We look for the strain along [100] under uniaxial stress at which TaNb2VO8 (P2/m) has a transverse strain of -0.331 %. A deviation of up to 0.070 % is accepted. The calculations use MACE-MPA-0 in MACE. We can run calculations at the following settings only: -2, -1, +1 and +2 %.

The first setting tried is +2 %. The calculation gives -0.753 %.

At this point the value is too low. The relevant fact is that a crystal that is stretched in one direction usually shrinks across it. This points to +1 % as the next setting. The run gives -0.379 %. This is within the tolerance of the target. The search stops here.